This section finds, by PBEsol calculations in VASP, the biaxial strain in the (0001) plane at which the c-axis lattice thermal conductivity at 300 K of InAgO2 (R-3m) comes within 0.20 W/(m K) of 20.18 W/(m K). Calculations are available only at 0, +1.2, +2.4 and +3.6 %.

Starting at +1.2 %, the value obtained is 22.80 W/(m K). Above target, direction unknown. A second run at 0 % gives 23.93 W/(m K).

A straight line through the last two runs reaches the target at about +4.0 %. The nearest available setting is +3.6 %, which gives 20.18 W/(m K). The deviation from the target 20.18 W/(m K) is within the tolerance, so the search stops here.